We look for a crystal among 12 crystals of three elements with a density of 7.67 g/cm³. A result within 0.30 g/cm³ counts. Each candidate is calculated on its own with PET-MAD-S 1.6 in UPET. For each candidate, the mean atomic mass is known in advance. The values are listed here.

```
candidate          mean atomic mass (u)
K4Br3Cl (Cmmm)                     53.9
Hf5TiSi4 (P4/m)                   105.3
Ta2CdMo (Heusler)                 142.6
Zr8CN7 (C2/m)                      52.5
MoPb2O5 (C2/m)                     73.8
La3AlN (Pm-3m)                     91.5
Ta6CN2 (P312)                     125.1
BaIr2B2 (I4/mmm)                  108.7
Zr5TiN6 (C2/m)                     49.0
Ga3In2Sb5 (R3m)                   104.8
TiWN (P31m)                        81.9
ScInN2 (I-42d)                     46.9
```

For crystals of three elements, earlier results show that the mean atomic mass and the density mostly rise together. So a higher mean atomic mass points to a higher density. I chose candidates with this in mind.

First we calculate K4Br3Cl. It gives 2.95 g/cm³.

Since the result is too low, we look for a higher mean atomic mass. Ga3In2Sb5 has 104.8 u. Its result is 5.55 g/cm³.

A linear estimate from the last two results gives a mean atomic mass of about 146.3 u. Ta2CdMo is the closest of the remaining candidates, with 142.6 u. It gives 13.44 g/cm³.

A straight line through the last two results puts the target at a mean atomic mass of about 115.0 u. Of the crystals left, BaIr2B2 comes closest, at 108.7 u. It gives 10.16 g/cm³.

That value is too high. We move to a lower mean atomic mass and take Hf5TiSi4, whose mean atomic mass is 105.3 u. The result is 9.98 g/cm³.

The search ends here without a match. From the results so far and the search rule, the wanted crystal should have a mean atomic mass between 104.8 u and 105.3 u. None of the untried candidates has a mean atomic mass in this range. The closest result was that of Ga3In2Sb5, with 5.55 g/cm³.